# A crystal with the wanted formation energy among crystals that contain niobium

The task here is to pick out, from 11 crystals that contain niobium, one with a formation energy of −0.3476 eV/atom to within 0.0200 eV/atom. The formation energy is calculated one crystal after another, using PBE+D3(BJ) in GPAW. From earlier calculations, the mean nearest-neighbour distance of each candidate is already known:

```json
[
  {"candidate": "NbAsTe2Se2", "structure": "P-6m2", "mean nearest-neighbour distance (Å)": 2.7253},
  {"candidate": "Nb2Mo2Se7S", "structure": "P3m1", "mean nearest-neighbour distance (Å)": 2.5369},
  {"candidate": "NbPtSe3S", "structure": "P3m1", "mean nearest-neighbour distance (Å)": 2.5179},
  {"candidate": "NbW3Te4S4", "structure": "P3m1", "mean nearest-neighbour distance (Å)": 2.5326},
  {"candidate": "NbVS4", "structure": "P-6m2", "mean nearest-neighbour distance (Å)": 2.4100},
  {"candidate": "NbSnSe2S2", "structure": "Cm", "mean nearest-neighbour distance (Å)": 2.5310},
  {"candidate": "NbSbS4", "structure": "P3m1", "mean nearest-neighbour distance (Å)": 2.5461},
  {"candidate": "NbMnS4", "structure": "P-6m2", "mean nearest-neighbour distance (Å)": 2.3735},
  {"candidate": "NbAlBi2Cl2", "structure": "P2/m", "mean nearest-neighbour distance (Å)": 2.6648},
  {"candidate": "NbMo3Se4S4", "structure": "Pm", "mean nearest-neighbour distance (Å)": 2.4488},
  {"candidate": "NbMoSn2S8", "structure": "Pmm2", "mean nearest-neighbour distance (Å)": 2.4723}
]
```

The choice leans on earlier results for crystals that contain niobium, where a larger mean nearest-neighbour distance has mostly meant a higher formation energy.

Nb2Mo2Se7S goes first and comes out at −0.7916 eV/atom. The result is below the target, so the next candidate should have a larger mean nearest-neighbour distance. NbAsTe2Se2 has 2.7253 Å and comes out at −0.3382 eV/atom. That is the one. Finished after two runs.